Finding the strain along [100] under uniaxial stress that gives Sr4Ti3O10 (I4/mmm) a chosen density

This section determines the strain along [100] under uniaxial stress that brings the density of Sr4Ti3O10 (I4/mmm) to 5.143 g/cm³ within 0.004 g/cm³. The calculations use PBEsol in VASP 6.6.1. The setting must come from the list -1.6, -0.8, 0, +0.8 and +1.6 %, as these are the only values at which a run is possible.

At 0 %, the starting point, the calculation yields 5.113 g/cm³.
The value so far is too low. Since stretching a crystal usually lowers its density, the next run moves to −1.6 %, which gives 5.157 g/cm³.
Drawing a straight line through the last two results, we expect the target at about −1.09 %. The nearest setting we can use is −0.8 %, which yields 5.135 g/cm³.
The settings −1.6 % and −0.8 % are neighbours, and the target 5.143 g/cm³ lies between their results, yet neither result falls within the tolerance. The closer of the two is −0.8 %, with 5.135 g/cm³. A straight line between the two results reaches the target at about −1.09 %.

The table below collects the runs just described and keeps the order in which they were carried out.

| strain (%) | density (g/cm³) |
|---|---|
| 0 | 5.113 |
| −1.6 | 5.157 |
| −0.8 | 5.135 |